To pin down the biaxial strain in its plane at which GeSeS (single layer) had a band gap of 0.90 eV, within 0.02 eV, a series of HSE06 runs was made in VASP. The calculations started from structures that had already been relaxed with PBE. Only a fixed set of settings was available for the simulations: -1.5, 0, +1.5 and +3 %.

The first run, at 0 %, gave 0.81 eV.

That was too low, and a single run could not show which way to go, so a second run followed at +1.5 %. It gave 0.91 eV.

This result fell within the tolerance, so no further runs were needed. In all, the search took two runs.

Interpolated from the runs, the setting for exactly 0.90 eV came out at about +1.35 %.